# Tuning the minimum direct gap of CdP2 (Pna2_1) by strain along [010] under uniaxial stress

Calculations with G0W0@PBE in VASP were used to determine at which strain along [010] under uniaxial stress the minimum direct gap of CdP2 (Pna2_1) came to 2.342 eV, within 0.004 eV. The structures used here had previously been relaxed with r2SCAN. The calculations were restricted to the settings -1.5, -1, -0.5 and 0 %, and no other values were accessible.

Starting at 0 %, the first result was 2.302 eV.

At the outermost setting the value was too low. This left the settings on one side only, and of these −1 % was taken next. It gave 2.381 eV.

A linear estimate from the last two runs put the target at about −0.51 %, so the next run was made at the nearest available setting, −0.5 %. It gave 2.343 eV.

The search was therefore finished, having reached 2.342 eV within the tolerance.